**Pressure needed for a given volume per atom in AuSn (NiAs type)**

Which pressure gives AuSn (NiAs type) a volume per atom of 20.986 Å³, within 0.050 Å³? Runs with PBEsol+D3(BJ) in GPAW settle it. The search is limited to 0, 2, 4 and 6 GPa, as runs at other settings are not possible.

Starting at 0 GPa gives 21.738 Å³. The value so far is too high. Since pressure lowers the volume per atom, the next setting is 4 GPa. It gives 21.002 Å³. The result lies within the tolerance, so no further run is needed.